We looked for the share of Ge replaced by C that brings the bulk modulus of Si7Ge8Sn (F-43m) to 220.04 GPa, with a tolerance of 7.00 GPa, using LDA in the unnamed code. The runs were limited to 0, 12.5, 62.5, 87.5 and 100 %, so no other settings were available to us.

The first run, at 87.5 %, gives 180.65 GPa. That falls short of the target. To find out which direction helps, we made a second run at 12.5 % and got 86.33 GPa.

We went in the wrong direction there. Switching to the other side, at 100 %, gives 215.52 GPa. That lies within the tolerance of the target, so no more runs are needed.